We look for the thickness of a film with (001) faces that brings the mean nearest-neighbour distance of Ga2O3 (C2/m) to 1.850 Å, to within 0.001 Å, calculating with SevenNet-l3i5 in SevenNet. Only the settings 5.7, 11.4, 17.1 and 22.9 Å were available for the calculations.

The search begins at 17.1 Å, with a result of 1.872 Å. Since the value is too high and one run leaves the direction open, we add a run at 11.4 Å, giving 1.868 Å.

The last step went the right way but not far enough, so we go further, to 5.7 Å. It gives 1.850 Å. That is close enough to the target of 1.850 Å, and the search stops after three runs.

To keep track of them, the runs are listed here in the same order in which they were done.

| thickness (Å) | mean nearest-neighbour distance (Å) |
|---|---|
| 17.1 | 1.872 |
| 11.4 | 1.868 |
| 5.7 | 1.850 |